**Tuning the Fermi velocity of ZnNiSb (half-Heusler) by strain along [111] under uniaxial stress**

At which strain along [111] under uniaxial stress the Fermi velocity of ZnNiSb (half-Heusler) reaches 8.21 ×10⁵ m/s, within 0.01 ×10⁵ m/s, is determined below by a series of LDA calculations in CP2K. Before these calculations, all structures were relaxed with PBEsol. The available runs are restricted to the settings 0, +0.5, +1 and +1.5 %.

Starting at 0 %, the calculation returns 8.40 ×10⁵ m/s. Because the initial run was made at the extreme setting and its value was too high, the search could continue in one direction only. At +0.5 % the value is 8.35 ×10⁵ m/s. Drawing a straight line through the two most recent results gives about +1.90 % for the target. The run at +1.5 %, the nearest available setting, gives 8.21 ×10⁵ m/s. The value is within the tolerance of the target, so the search stops here, after three runs in total.